At which biaxial strain in the (0001) plane does the band gap of SrCeO3 (P3m1) reach 1.968 eV, to within 0.008 eV? We answer this with PBEsol calculations in FLEUR. Before these calculations, all structures had been relaxed with PBE. We can run the calculations at -3, -2, -1 and 0 %, and at no other settings.

The first run, at -3 %, gives 2.016 eV. Since the first run already used a setting at the edge of the range and gave too high a value, only one direction is left. The run with -2 % gives 1.990 eV. From the last two runs, a linear estimate places the target at about -1.2 %. At -1 %, the nearest available setting, we obtain 1.951 eV. Neither -2 % nor -1 % gives a result within the tolerance, although the target of 1.968 eV lies between them and no setting lies between the two. Of these, -1 % is closest, with 1.951 eV. Drawing a straight line between the two results, the target would be reached at about -1.4 %.